Picking one of the crystals that contain titanium by its Young's modulus

Here we ask which of 11 crystals that contain titanium comes within 10 GPa of a Young's modulus of 159 GPa. Calculations with PET-OMat-S in UPET are run for one candidate after another.

The table below gives the formation energy for each candidate, taken from earlier calculations.

| candidate | formation energy (eV/atom) |
|---|---|
| TiPt7Si5Ge3 (Pm) | −0.5724 |
| TiMoC (I-4m2) | −0.4144 |
| TiTaVC3 (P3m1) | −0.6757 |
| TiTa2Nb2N5 (R3m) | −1.0899 |
| Ti7Nb2 (P-6m2) | 0.0449 |
| TiTaAl3Co3 (P-4m2) | −0.2691 |
| TiNbCN (I4_1md) | −1.0696 |
| Zr3Ti2N5 (Immm) | −1.7568 |
| Ti3Al8Mo (Imm2) | −0.3701 |
| TiFeB2 (Pmn2_1) | −0.6302 |
| ZrTiIrMo (F-43m) | −0.5415 |

We can use what earlier results tell us about crystals that contain titanium. In these, the ones with a higher formation energy mostly have a lower Young's modulus, and this steers the search.

The first candidate is Ti7Nb2, and its Young's modulus comes out at 113 GPa. We are too low, which points to a crystal with a lower formation energy. With −0.3701 eV/atom, Ti3Al8Mo fits, and it gives 159 GPa. This is the crystal that meets the target, found after two runs.